# Searching crystals of space group P3m1 for a wanted effective electron mass

Which of 10 crystals of space group P3m1 has an effective electron mass of 0.965 mₑ, within 0.030 mₑ? We calculate the effective electron mass for one candidate at a time. Each run uses GLLB-SC in GPAW. The structures used here come from an earlier relaxation with PBEsol.

The band gap of each candidate was calculated earlier. The next table gives these values.

\begin{tabular}{lr}
\hline
candidate & band gap (eV) \\
\hline
Cd2PI & 0.8 \\
Al4Ga4AsP7 & 2.0 \\
Sr3GeTe & 1.5 \\
Mg3Te2S & 3.6 \\
CsRbSnF6 & 9.5 \\
Cd6SeS5 & 1.9 \\
ZnCd3Te4 & 1.4 \\
Ca2PCl & 3.8 \\
Al2GaSb3 & 1.0 \\
Be2HgS3 & 2.2 \\
\hline
\end{tabular}

Earlier data on crystals of space group P3m1 help here. In these, the effective electron mass is mostly larger where the band gap is larger. This tells us which candidate to try.

Ca2PCl is calculated first. Its effective electron mass is 0.763 mₑ. This is too low. So we pick a crystal with a larger band gap: CsRbSnF6, with 9.5 eV. It gives 0.983 mₑ. The result is close enough to the target. This crystal is the answer.